The aim is to find the pressure at which the minimum direct gap of Sr2AlSbO6 (Fm-3m) reaches 3.1 eV, within 0.1 eV. Calculations with rSCAN in VASP are used. The crystal structures were relaxed beforehand with PBE. Results can be obtained for 0, 5, 10, 15 and 20 GPa, but not for intermediate or other settings.

The first run, at 0 GPa, gives 2.4 eV.

With the value of the first run too low at the extreme setting, the search can proceed in one direction only. It continues with 10 GPa, giving 3.1 eV.

The result meets the target of 3.1 eV within tolerance, so the search stops here, after two runs.